Which of 9 crystals that contain silicon has a minimum direct gap of 3.235 eV, to within 0.100 eV? We calculate the minimum direct gap with rVV10 in VASP, one candidate at a time.

We already have the mean atomic mass for all candidates. These values are listed here.

```
candidate      structure  mean atomic mass (u)
SiTe2             P2_1/c                  94.4
SiC          zinc blende                  20.0
Al2Si4O11            P-1                  20.1
Si3GeO8             Cmmm                  23.7
In2SiS3              P-1                  59.0
Si4Sn4Te9S3           P1                  91.6
SiGe2              I-4m2                  57.8
Si2SnO6               C2                  30.1
TiSi3O8             Cmmm                  21.7
```

In earlier results for crystals that contain silicon, candidates with a higher mean atomic mass have mostly had a smaller minimum direct gap, which points the search in a useful direction. We start with Si4Sn4Te9S3, whose minimum direct gap comes out as 0.969 eV. The value is below the target, so we turn to a crystal with a lower mean atomic mass. For SiGe2, at 57.8 u, the result is 0.277 eV. The result for SiGe2 runs against the guide and away from the target, which shows that the mean atomic mass alone does not settle the matter. The search continues. To bring the value up, we pick Al2Si4O11, whose mean atomic mass of 20.1 u is lower. This yields 3.884 eV. Fitting a straight line to the last two results gives a mean atomic mass of about 26.9 u for the target. The best match left is Si3GeO8, with 23.7 u, and it gives 3.226 eV. The result for Si3GeO8, 3.226 eV, lies within the tolerance, so we stop here.